To establish the thickness of a film with (110) faces that gives CsTlICl (P4mm) an ionisation energy of 4.962 eV, within 0.002 eV, a series of PBEsol calculations is run in SIESTA. Prior to these calculations, the structures had been relaxed with PBE. Calculations are available only at 3.5, 7, 10.5 and 14.1 Å.

Initially, a run is made at 10.5 Å. It returns 4.958 eV.

This is below the target. As a single run does not show which direction to take, a second run is made at 3.5 Å. It gives 4.843 eV.

As the last step increased the deviation from the target, the direction is reversed. The calculation at 14.1 Å yields 4.963 eV.

The result meets the target of 4.962 eV within the tolerance, so the search stops after three runs.